The aim here is to find the biaxial strain in the (100) plane at which the density of AgW6 (Fmmm) comes to 17.852 g/cm³, within 0.030 g/cm³. Each step is an EAM calculation run in LAMMPS 22 Jul 2025. Calculations are available only at -1.6, -0.8, 0, +0.8 and +1.6 %, so the answer has to be one of these settings.

At -1.6 %, the starting point, the result is 18.013 g/cm³. -0.8 % is the next choice: the value is too high, and stretching a crystal usually lowers its density. It yields 17.843 g/cm³. We have thus reached 17.852 g/cm³ within the tolerance, and the search finishes here. If we interpolate between the runs, we find that precisely 17.852 g/cm³ corresponds to about -0.842 %.